### Matching a formation energy specification within crystals that contain tantalum

To find which of 10 crystals that contain tantalum reaches a formation energy of -0.3127 eV/atom (within 0.0300 eV/atom), candidates were run one by one with PBE in GPAW 26.7.0. Below are the candidates with their mean nearest-neighbour distance, obtained in earlier calculations.

```
candidate    structure  mean nearest-neighbour distance (Å)
TaNbRe2           P2/m                                2.752
TaNbN2            Pmmn                                2.196
Ta2NbN3          P-62c                                2.232
HfTa3Si8          Amm2                                2.539
Ti2Ta3C5          C2/m                                2.191
Ta2NbV2CrC4         Pm                                2.076
ScTi4Ta          F-43m                                2.846
Ta2NbB6           R-3m                                2.006
TaNb2Co8Mo        P3m1                                2.480
ZrTa2Co8Ir          Cm                                2.568
```

As earlier results for crystals that contain tantalum show, a larger mean nearest-neighbour distance usually means a higher formation energy. Candidates are chosen with this in mind. The first candidate is TaNbN2, and its formation energy comes out as -0.9423 eV/atom. Since the result falls short, ZrTa2Co8Ir is chosen for its larger mean nearest-neighbour distance of 2.568 Å. Result: -0.2606 eV/atom. The next choice follows a straight line through the last two results, which reaches the target at a mean nearest-neighbour distance near 2.540 Å. Nearest remaining is HfTa3Si8 (2.539 Å), with -0.3308 eV/atom. That matches the target of -0.3127 eV/atom, and the search ends after three runs.